MnCoAs2 (Pmn2_1): the pressure needed for a wanted lattice parameter b

I search for the pressure that brings the lattice parameter b of MnCoAs2 (Pmn2_1) to 5.34 Å ± 0.01 Å, calculating with PBE in GPAW 26.7.0. Available settings: 0, 4, 8, 12 and 16 GPa. Calculations at other settings are not possible.

The first run, at 0 GPa, gives 5.38 Å.

Result so far: too high. It is known that pressure usually shortens the lattice parameters, which points to 4 GPa. That run gives 5.35 Å. This result lies within the tolerance of the target, and I stop after two runs.